At which biaxial strain in the (111) plane does the mean nearest-neighbour distance of SiGe5N8 (F-43m) come to 1.9282 Å, to within 0.0010 Å? Calculations with PBE in VASP are used to answer this. Calculations are available only at the following settings: 0, +1, +2 and +3 %.

The first run, at 0 %, gives 1.8992 Å.
So far the result is too low. It is known that stretching a crystal usually moves its atoms apart. The search therefore moves to +1 %, which yields 1.9089 Å.
The straight line defined by the last two runs meets the target at approximately +3.0 %. The next run is therefore made at +3 %, the nearest available setting, giving 1.9288 Å.
This value meets the target of 1.9282 Å within the tolerance, which concludes the search.